The task is to find, among 17 crystals of four elements, the one with a maximum zone-centre phonon frequency without LO shift of 248 cm⁻¹ within 20 cm⁻¹. Calculations with PET-OMat-S+D3(BJ) in UPET treat the candidates one by one.

The following table gives the bulk modulus of each candidate from earlier calculations.

| candidate | bulk modulus (GPa) |
|---|---|
| Al2Ga2BP5 (R3m) | 95 |
| In8Te2Se3S3 (P3m1) | 29 |
| MgCdSn2P4 (I-4) | 61 |
| Mo2TeSe2S (Pm) | 57 |
| ScAlInN3 (P2_1) | 152 |
| Zn4Te2SeS (P-42m) | 56 |
| AlGa2SbP2 (Cm) | 70 |
| Zr2BrN2Cl (R3m) | 51 |
| ZnCd3SeS3 (R3m) | 60 |
| B4Sb2AsP (I-42m) | 119 |
| YSc2AlN4 (P4/mmm) | 187 |
| Hf2SnSe3S3 (Cm) | 39 |
| Y2ScInN4 (C2/m) | 168 |
| Zn4TeSe2S (P-42m) | 61 |
| AlGaIn2Sb4 (P-4m2) | 45 |
| CdHgBr2Cl2 (P2_1/m) | 18 |
| Ti2BrN2Cl (Pmm2) | 47 |

For crystals of four elements, earlier results link a higher bulk modulus to a higher maximum zone-centre phonon frequency without LO shift in most cases. The choice of the next candidate follows this trend.

The first result, for ScAlInN3, is 688 cm⁻¹.

The result exceeds the target. The search moves to a lower bulk modulus and takes Hf2SnSe3S3 (39 GPa), which gives 308 cm⁻¹.

By a linear estimate, the target corresponds to a bulk modulus of about 21 GPa. Of the candidates left, CdHgBr2Cl2 with 18 GPa comes closest and returns 208 cm⁻¹.

A straight line through the last two results puts the target at a bulk modulus of about 26 GPa. Among the remaining candidates, In8Te2Se3S3 comes nearest (29 GPa) and gives 253 cm⁻¹.

The search ends here, after four runs, with this crystal as the answer.